Finding a crystal with the right volume per atom among crystals that contain sodium

The task is to pick, from 12 crystals that contain sodium, the one whose volume per atom is 22.426 Å³ within 0.800 Å³. We work through the candidates one by one, using MACE-MPA-0 in MACE. For every candidate, the mean atomic mass is already known. The table lists it.

| candidate | structure | mean atomic mass (u) |
|---|---|---|
| Na5InS4 | P2_1/m | 35.80 |
| K4Na4I3ClO2 | Amm2 | 49.75 |
| NaGaSi2O6 | C2/c | 24.49 |
| Na4PdPtAs4 | C2/m | 69.31 |
| NaMgHBr2 | Pmmm | 41.62 |
| NaGaTeSe | P4mm | 74.82 |
| Na4SnO4 | P-1 | 30.52 |
| Na2Li2TeO | R3m | 33.91 |
| NaGa2AgTe4 | I-4 | 97.59 |
| NaLaSn2O6 | I-42m | 49.53 |
| NaCaSb | P4/nmm | 61.61 |
| NaFeSn2O6 | C2/c | 41.22 |

Earlier results tell us something helpful about crystals that contain sodium: those with a higher mean atomic mass mostly have a larger volume per atom. We let this guide the search.

Starting with Na4SnO4, we get a volume per atom of 15.616 Å³. We are below the target, so we go to NaLaSn2O6, whose mean atomic mass of 49.53 u is higher. This gives 13.271 Å³. Against our expectation, NaLaSn2O6 gives a result further from the target. Clearly more than the mean atomic mass matters here, and we carry on. Since the value falls short, we look for a higher mean atomic mass. NaGaTeSe has 74.82 u, and its result is 24.234 Å³. A linear estimate from the last two results suggests a mean atomic mass of about 70.65 u. Among the crystals still left, Na4PdPtAs4 is nearest, at 69.31 u. Its result is 22.811 Å³. This is within the tolerance of the target, so this crystal is the one we were looking for.